Selecting from crystals that contain gallium by effective electron mass

We seek, among 16 crystals that contain gallium, one with an effective electron mass of 0.104 mₑ (tolerance 0.020 mₑ). Candidates are calculated one by one with PBEsol in the unnamed plane-wave code.

For reference, earlier calculations provide the band gap of every candidate:

```json
[
  {"candidate": "KNaAlGaTe4", "structure": "I222", "band gap (eV)": 0.796},
  {"candidate": "Al2Ga3InAs4N2", "structure": "Cm", "band gap (eV)": 0.727},
  {"candidate": "Y3ScGa2N6", "structure": "Cm", "band gap (eV)": 1.737},
  {"candidate": "Ga2GeS", "structure": "I-42d", "band gap (eV)": 0.683},
  {"candidate": "GaInCu2O4", "structure": "C2/m", "band gap (eV)": 0.485},
  {"candidate": "Ga2Cu2Te3S", "structure": "C2", "band gap (eV)": 0.406},
  {"candidate": "Ta3NbGa4O16", "structure": "I-42m", "band gap (eV)": 2.121},
  {"candidate": "Ga3In2P5", "structure": "R3m", "band gap (eV)": 0.781},
  {"candidate": "Al2Ga3InAs6", "structure": "P31m", "band gap (eV)": 0.408},
  {"candidate": "Al2Ga4As3P3", "structure": "P3m1", "band gap (eV)": 0.982},
  {"candidate": "GaAlN2", "structure": "P-6m2", "band gap (eV)": 1.862},
  {"candidate": "AlGa2In3P6", "structure": "C222", "band gap (eV)": 1.154},
  {"candidate": "AlGa4N5", "structure": "R3m", "band gap (eV)": 2.005},
  {"candidate": "AlGa2Sb2As", "structure": "C222_1", "band gap (eV)": 0.363},
  {"candidate": "Ga5As2P3", "structure": "Imm2", "band gap (eV)": 1.130},
  {"candidate": "GaB5P6", "structure": "P31m", "band gap (eV)": 0.840}
]
```

We are guided by earlier results for crystals that contain gallium: where the band gap is larger, the effective electron mass is mostly larger as well.

1. We begin with Ga2GeS, which gives 0.056 mₑ.
2. The result is too low, so a crystal with a larger band gap comes next: GaB5P6, with a band gap of 0.840 eV. It gives 0.299 mₑ.
3. The linear estimate for the band gap is about 0.714 eV. The nearest candidate left is Al2Ga3InAs4N2 (0.727 eV), giving 0.074 mₑ.
4. From the last two results, a straight line places the target at about 0.742 eV in band gap. We take Ga3In2P5 (0.781 eV) and obtain 0.107 mₑ.

That matches the target within the tolerance, and the search is complete after four runs.